### Crystals that contain titanium: identification of a crystal with a target formation energy

To identify a crystal with a formation energy of -0.887 eV/atom (tolerance 0.060 eV/atom) among 12 crystals that contain titanium, candidates were calculated sequentially with PET-OMat-S in UPET.

Values of mean nearest-neighbour distance for each candidate, from earlier calculations, are listed below.

```
candidate    structure  mean nearest-neighbour distance (Å)
Ti2Ge            P-62m                               2.6227
HfTi2             C2/m                               2.9230
Ti2Ta2Si3Ge       Pmm2                               2.6027
Ti2NiMo         P4/mmm                               2.6735
TiAlCu            I4mm                               2.6130
Hf2Ti3N5          Immm                               2.1572
TiWC            Pna2_1                               2.1048
HfTi2CN2        I4/mmm                               2.1229
TiAlCu            P3m1                               2.6845
TiAl8Ag3          C222                               2.7031
Ba2TiVS6         P-3m1                               2.5906
Ti2PBr           P-6m2                               2.5403
```

In earlier results for crystals that contain titanium, mean nearest-neighbour distance and formation energy mostly increase together. Candidates are chosen accordingly.

The search starts with TiAlCu (I4mm), which gives -0.298 eV/atom. Too high. Moving to a smaller mean nearest-neighbour distance, the next run is Ti2PBr (mean nearest-neighbour distance 2.5403 Å), with a result of -0.882 eV/atom. This is the required crystal. The search is complete after two runs.